We determine, with HSE06@PBE calculations in GPAW, the thickness of a film with (10-10) faces that brings the minimum direct gap of BeO (wurtzite) to 7.071 eV within 0.020 eV. The geometries were taken from an earlier relaxation with PBEsol. The available settings are limited to 4.7, 9.3, 14 and 18.7 Å.

The first run, at 14 Å, gives 7.422 eV. This exceeds the target. A second run at 4.7 Å is needed to find the direction, and it gives 7.062 eV. This meets the target: 4.7 Å, with 7.062 eV.